# A target band gap among crystals of three elements

The task is to find, among 11 crystals of three elements, one with a band gap of 0.65 eV, give or take 0.10 eV. Each candidate is calculated in turn with LDA in SIESTA. These calculations start from structures relaxed with HSE06+D3.

Each candidate comes with a known mean atomic mass:

\begin{tabular}{lrr}
\hline
candidate & structure & mean atomic mass (u) \\
\hline
WMoSe4 & P-6m2 & 99.3 \\
TeH6C8 & P2\_1 & 15.3 \\
HfW2O8 & P-3m1 & 61.3 \\
ZnH6C2 & P2\_1/c & 10.6 \\
SbAs3Se6 & Pmc2\_1 & 82.0 \\
InGeTe3 & R-3 & 114.0 \\
ZrHf4S10 & C2/m & 75.1 \\
FeC5O5 & C2/c & 17.8 \\
ScSiTe3 & P-31m & 91.2 \\
Sb5As3Se12 & Pm & 89.1 \\
H2C7S6 & P-1 & 18.6 \\
\hline
\end{tabular}

The choice of candidates draws on a trend seen in crystals of three elements. There, a higher mean atomic mass mostly goes with a smaller band gap. First up is ScSiTe3, with a result of 0.52 eV. The result falls short. We turn to a crystal with a lower mean atomic mass: Sb5As3Se12, at 89.1 u. Its result is 0.58 eV. The result falls within the tolerance. This is the crystal the search set out to find.